Locating the biaxial strain in the (0001) plane that yields a desired volume per atom for Nb2VN3 (P-6m2)

For Nb2VN3 (P-6m2), we vary the biaxial strain in the (0001) plane until the volume per atom matches 10.137 Å³ to within 0.030 Å³, calculated with PBEsol in VASP 6.6.1. Runs can be carried out only at 0, +1.2, +2.4 and +3.6 %, with no intermediate settings.

The first run, at 0 %, gives 9.937 Å³. +1.2 % is chosen next because the value is too low and stretching a crystal usually gives it more volume. This run gives 10.135 Å³. No further adjustment is required, as this result meets the tolerance.